Matching a set maximum zone-centre phonon frequency without LO shift for Zr2Ni (I4/mcm) by varying the pressure

The aim is to find the pressure at which the maximum zone-centre phonon frequency without LO shift of Zr2Ni (I4/mcm) reaches 234.80 cm⁻¹, to within 1.00 cm⁻¹. This is determined from calculations with PBEsol in Quantum ESPRESSO. Calculations are available only at 0, 2, 4 and 6 GPa.

The search begins at 0 GPa, which gives 224.93 cm⁻¹. A value below the target from the first run, taken at an end of the range, leaves only one direction open. Next in that direction is 4 GPa, with a result of 243.60 cm⁻¹. A straight line through the last two runs reaches the target at about 2.1 GPa. The nearest available setting is 2 GPa, which gives 234.69 cm⁻¹. As this is within the tolerance around the target, the search ends.

All runs described above are listed below in the order in which they were carried out.

```
pressure (GPa)	max. phonon at Γ, no LO shift (cm⁻¹)
0	224.93
4	243.60
2	234.69
```